The following question is considered: which of 11 crystals that contain hafnium has a band gap of 4.8 eV, within 0.2 eV? The band gap is obtained with LDA in VASP 6.6.1, one candidate after another. The crystal structures had been relaxed beforehand with r2SCAN. Values of the mean atomic mass, known beforehand for every candidate, are collected in the following table.

```
candidate	structure	mean atomic mass (u)
Hf2TiTaN2	Amm2	102.30
HfSiO4	P6_3mc	45.10
HfNb2MoC4	C2/m	63.54
HfSnS4	Imma	70.91
Hf2Si	I4/mcm	128.35
HfSnO4	Pnc2	60.20
HfAl2PbO6	P4/mmm	53.56
ZrHf3O8	I-42m	62.89
Y4Hf2TiSnO14	C2/m	50.14
Hf3SnO8	Immm	65.18
HfNiGe	half-Heusler	103.27
```

Among crystals that contain hafnium, earlier results indicate that the band gap is mostly smaller where the mean atomic mass is higher. The candidates are selected with this in mind.

The first candidate is HfSnS4, for which a band gap of 0.3 eV is obtained. This result is too low, so a crystal with a lower mean atomic mass is taken next: HfSiO4, with a mean atomic mass of 45.10 u. It gives 4.7 eV. This crystal meets the target of 4.8 eV within the tolerance and is thus the one that was sought. The search required two runs.